Among 8 crystals that contain vanadium, we want the one whose density lies within 0.200 g/cm³ of 5.948 g/cm³. We calculate the density for one candidate at a time with r2SCAN, using the unnamed code.

We already have the mean atomic mass for all candidates, as listed here.

```
candidate  structure  mean atomic mass (u)
VPdPt           Pmmm                 117.5
TaVO4         Cmc2_1                  49.3
V3Ni2         I4/mmm                  54.0
Hf2Ti3VN6         Cm                  53.0
ZrVSiN           R3m                  46.1
TaVSi2P2        P4mm                  58.3
Lu2VAsO8       I-4m2                  50.3
VWC           Pmn2_1                  82.3
```

In earlier results for crystals that contain vanadium, candidates with a higher mean atomic mass mostly showed a higher density. That trend guides the selection here. The calculation for VPdPt, our first candidate, returns 13.698 g/cm³. Too high. We move to a crystal with a lower mean atomic mass, namely Hf2Ti3VN6 (53.0 u), which gives 8.630 g/cm³. That is above the target, so the next candidate should have a lower mean atomic mass: ZrVSiN, whose mean atomic mass is 46.1 u. It gives 5.676 g/cm³. The last two results, joined by a straight line, indicate a mean atomic mass of about 46.7 u. The next candidate is therefore TaVO4, whose mean atomic mass of 49.3 u is closest, and the calculation gives 7.037 g/cm³. Where this leaves us: the wanted crystal should have a mean atomic mass no lower than 46.1 u and no higher than 49.3 u. No candidate left untried meets that condition, so the search is closed after four runs. The best result was 5.676 g/cm³, obtained for ZrVSiN.